For Mg2Si (antifluorite), the aim is to find the biaxial strain in the (110) plane at which the volume per atom becomes 21.042 Å³, within 0.030 Å³. This was done with r2SCAN, using GPAW. Keep in mind that we can run it at -1, -0.5, 0, +0.5 and +1 %, and at no other setting.

The first run was at 0 %, with a result of 21.220 Å³. Up to now the value is too high. It is known that stretching a crystal usually gives it more volume. Following that, the search moves on to −1 %, where the result is 20.880 Å³. The linear estimate from the two latest runs is about −0.52 %. At −0.5 %, the nearest setting available, the result was 21.050 Å³. This result is close enough to 21.042 Å³, so no further runs are needed. The search took three runs in total.